Calculations with PBE, run in GPAW, are used to find the biaxial strain in the (100) plane that brings the density of Si2GeN4 (Pm) to 3.886 g/cm³, allowing 0.006 g/cm³ either way. The calculations can only be run at a fixed set of settings, however: -2.4, -1.6, -0.8 and 0 %.

A first calculation at -2.4 % comes out at 3.968 g/cm³.

So far the value is too high. Since stretching a crystal usually lowers its density, the next setting to try is -0.8 %, which gives 3.887 g/cm³.

That lies within the tolerance, and no further runs are needed.